I wanted to find the strain along [001] under uniaxial stress at which the mean nearest-neighbour distance of TiO2 (P4_2/mnm) reaches 1.9762 Å, within 0.0020 Å, using PBE calculations in VASP. The available settings are limited to -2, -1, 0, +1 and +2 %, and I have no runs at any other value.

At 0 %, the first result was 1.9605 Å.
At this point the result is too low. I know that stretching a crystal usually moves its atoms apart, so the next setting to try is +2 %. It gave 1.9766 Å.
The result lies within the tolerance of the target, so no further runs are needed.